Goal: a minimum direct gap of 5.97 eV ± 0.10 eV among 8 crystals that contain lithium. Candidates are calculated one by one (HSE06@PBE, GPAW). Structures: relaxed with PBE before these calculations.

Each candidate's mean atomic mass is known beforehand and given below.

| candidate | mean atomic mass (u) |
|---|---|
| Li3PSe2S2 (P-42_1m) | 34.2 |
| LiBiO2 (R-3m) | 62.0 |
| K5LiS6 (Amm2) | 32.9 |
| LiMg6InO8 (P4/mmm) | 24.7 |
| LiInS2 (Pna2_1) | 46.5 |
| LiAgH2 (Pmn2_1) | 29.2 |
| K4LiAlF8 (C2/m) | 24.4 |
| LiAlO2 (P3m1) | 16.5 |

For crystals that contain lithium, earlier results link a higher mean atomic mass mostly to a smaller minimum direct gap. The next candidate is picked accordingly.

The first run, for K4LiAlF8, gives 7.88 eV. To come down, the search turns to a higher mean atomic mass: K5LiS6 (mean atomic mass 32.9 u) yields 2.80 eV. The last two results, joined by a straight line, point to a mean atomic mass near 27.6 u. LiAgH2, at 29.2 u, comes nearest and gives 2.92 eV. Too low. Next is LiMg6InO8, whose mean atomic mass is lower (24.7 u). Result: 4.32 eV. Result: none found. The results so far and the search rule place the wanted mean atomic mass between 24.4 u and 24.7 u, but no untried candidate lies in that range. Closest: LiMg6InO8, with 4.32 eV.